The aim is to find the biaxial strain in the (0001) plane at which AlGaInP3 (P3m1) has a minimum direct gap of 1.074 eV, within 0.002 eV. The minimum direct gap is calculated with PBE+D3(BJ) in PySCF 2.15.1. Before these calculations, all structures had been relaxed with PBE. The available settings are limited to -3, -2, -1 and 0 %.

The first run, at 0 %, gives 0.974 eV. With the extreme setting already giving too low a value, only settings in one direction are left to test. Next is −2 %, with a result of 1.067 eV. The change was in the right direction, though too small, so −3 % is tried next, with 1.073 eV. The target is reached at −3 %, where the value is 1.073 eV. In total, three runs were made.

The table below lists all runs described above, in the order in which they were performed.

| strain (%) | minimum direct gap (eV) |
|---|---|
| 0 | 0.974 |
| −2 | 1.067 |
| −3 | 1.073 |